Among 9 crystals that contain calcium, I looked for one with an elastic constant C13 of 62.8 GPa within 2.0 GPa, calculating the elastic constant C13 with r2SCAN in the unnamed code for one candidate at a time. From earlier calculations, I compiled the formation energy of all candidates, as listed below.

| candidate | formation energy (eV/atom) |
|---|---|
| CaAl2Te4 (P-42m) | -0.8386 |
| SrCaTe2 (P4/mmm) | -1.9642 |
| Rb5Ca2As3 (I4/mmm) | -0.7281 |
| CaMgHf2P4 (P4/mmm) | -1.1061 |
| CaWO4 (I4_1/amd) | -2.8215 |
| Ca2Ti2O5 (P4/mmm) | -3.1469 |
| CaInAsSe (R3m) | -1.0920 |
| Ca3MgO4 (P4/mmm) | -3.0676 |
| CaWO4 (I4_1/a) | -2.8763 |

The choice of candidates was guided by earlier results for crystals that contain calcium, in which a higher formation energy was mostly accompanied by a lower elastic constant C13.

The search opened with CaWO4 (I4_1/amd), which yielded 47.4 GPa.

The result lies below the target, which calls for a lower formation energy. I took Ca2Ti2O5, at -3.1469 eV/atom, and its calculation gave 71.9 GPa.

Drawing a straight line through the two most recent points, I expect the target at a formation energy of roughly -3.0260 eV/atom. I therefore calculated Ca3MgO4, whose formation energy of -3.0676 eV/atom is the closest left, and obtained 64.0 GPa.

This agrees with 62.8 GPa within the tolerance, so no further candidates needed to be examined.